Crystals that contain tin: selection by mean nearest-neighbour distance

Among 11 crystals that contain tin, a crystal with a mean nearest-neighbour distance of 2.753 Å, to within 0.030 Å, was sought. Candidates were calculated one after another with SevenNet-l3i5, using SevenNet. The following table gives the mean atomic mass of each candidate, which was known before the search began.

```
candidate                  mean atomic mass (u)
TaRuSn2O6 (Fm-3m)                         61.54
Hf2SiSnO8 (Pmm2)                          52.65
RbSnF3 (cubic perovskite)                 52.23
GeSnS2 (R-3m)                             63.86
Hf3SnO8 (P3m1)                            65.18
ZrSnS4 (Pc)                               56.36
NiAuSn8 (C222)                           120.53
Sr2TiSnO6 (C2/m)                          43.78
Sr2MnSnO6 (P-3m1)                         44.49
AuSn2Sb2 (Aea2)                          135.58
AlCuSnAs2 (Pmmm)                          71.82
```

Among crystals that contain tin, a higher mean atomic mass had been found mostly to go with a larger mean nearest-neighbour distance in earlier results. The search made use of this trend.

The first calculation, for Sr2TiSnO6, yielded 2.103 Å.

As the value fell short of the target, the next candidate was AlCuSnAs2, whose mean atomic mass was higher at 71.82 u. The result was 2.626 Å.

The value lay below the target, so the search moved to a higher mean atomic mass. For NiAuSn8, with 120.53 u, the calculation gave 2.763 Å.

This crystal satisfied the requirement of 2.753 Å, and the search closed after three runs.